At which uniaxial strain along z does the pressure of SrTiO3 (cubic perovskite) reach -3.5 GPa, within 0.2 GPa? Calculations with PBEsol in the unnamed code are used to find out. Runs can be done only at +0.6, +1.8, +2.4 and +3 %, and at no other settings.

We start at +1.8 %, which gives -3.1 GPa.

The value so far is too high. Since stretching a crystal lowers the pressure in it, the next run uses +2.4 %, which gives -4.0 GPa. No setting hits the target. +1.8 % and +2.4 % are neighbouring settings whose results bracket -3.5 GPa, but neither is within tolerance. The closer one is +1.8 %, at -3.1 GPa, and a straight line between the two results crosses -3.5 GPa at about +2.07 %.